### Sr2HfFeO6 (Fm-3m) with the strain along [001] under uniaxial stress varied to match a required uniaxial stress

For Sr2HfFeO6 (Fm-3m), the question was which strain along [001] under uniaxial stress would bring the uniaxial stress to 2.324 GPa, within 0.300 GPa. Runs with MACE-MPA-0 in MACE were made to settle it. Calculations were limited to the settings -2, -1, +1 and +2 %.

At -1 %, the first calculation gave -1.311 GPa. At this stage the value was too low. It is known that more stretching needs more tensile stress. The search therefore continued with +1 %, and the result was 1.088 GPa. A straight line through the last two runs reached the target at about +2.0 %. The nearest available setting was +2 %, which gave 2.172 GPa. The result was close enough to 2.324 GPa, within the tolerance, and the search stopped here.